**Density of HfO2 (P4_2/nmc) as a function of strain along [001] under uniaxial stress**

For HfO2 (P4_2/nmc), the strain along [001] under uniaxial stress is varied until the density lies within 0.02 g/cm³ of 10.66 g/cm³. The density at each setting is calculated with LDA in SIESTA. Runs are available only at 0, +1.5, +3 and +4.5 %.

A first calculation at 0 % yields 11.02 g/cm³. The last result is too high. Given that stretching a crystal usually lowers its density, the search continues with +1.5 %. The result there is 10.90 g/cm³.

A linear estimate from the last two runs puts the target near +4.5 %. The closest setting available is +4.5 %, and it yields 10.66 g/cm³. This meets the target of 10.66 g/cm³ within the allowed deviation. No further runs are needed.